We look for the biaxial strain in the (001) plane that brings the volume per atom of LaC2 (I4/mmm) to 17.85 Å³, with a tolerance of 0.06 Å³. The calculations use PET-OMat-S as implemented in UPET 0.3.1. Runs are only possible at the following settings: -1.2, 0, +1.2 and +2.4 %.

We start at 0 %, which gives 17.10 Å³. So far the value is too low. Since stretching a crystal usually gives it more volume, the next run moves to the side that this points to, with +1.2 %, and gives 17.48 Å³. A linear estimate from the last two results puts the target near +2.4 %. We therefore run at +2.4 %, the closest available setting, and obtain 17.86 Å³. That is within the tolerance, so the search stops here.

Here are all of the runs from this part, in the order in which they were made.

```
strain (%)	volume per atom (Å³)
0	17.10
1.2	17.48
2.4	17.86
```